Finding the strain along [010] under uniaxial stress that gives CoNiRu2Si8 (Cm) the wanted transverse strain

To find at which strain along [010] under uniaxial stress the transverse strain of CoNiRu2Si8 (Cm) comes to -0.361 %, within 0.070 %, we ran calculations with PBEsol in VASP 6.6.1. Only the settings -2, -1, +1 and +2 % can be used for the calculations.

At -2 %, the first calculation gives 0.739 %.

So far the result is too high. It is known that a crystal that is stretched in one direction usually shrinks across it, and this points to +1 % as the next setting. That run gives -0.331 %.

With this result inside the tolerance, the search for -0.361 % is complete after two runs.